Finding the right strain along [0001] under uniaxial stress for a target mean nearest-neighbour distance in Lu (hcp)

For Lu (hcp), I searched for the strain along [0001] under uniaxial stress that sets its mean nearest-neighbour distance to 3.4024 Å, within 0.0020 Å, using PBE in GPAW. Only the following settings could be computed: -2.25, -1.5, -0.75 and 0 %.

My first run, at -0.75 %, gives 3.3859 Å. So far the value was too low. It is well established that stretching a crystal usually moves its atoms apart, so the next setting to try was 0 %, and it gave 3.4014 Å. Since this is within the tolerance, there was no need for another run.